For Al2GaN3 (P3m1) we seek the thickness of a film with (11-20) faces that brings its electron affinity to 3.214 eV, allowing a tolerance of 0.020 eV. The calculations are run with HSE06@PBE in GPAW. The crystal structures had been relaxed beforehand with PBEsol. We are restricted to the settings 4.7, 6.2, 7.8 and 9.4 Å, since runs are possible at these and at no others.

The first run, at 9.4 Å, gives 3.072 eV. With the first run made at a limit of the range and its value too low, settings on only one side are left for consideration. 6.2 Å is selected next. The result is 3.222 eV. We are within the tolerance, so the search is complete.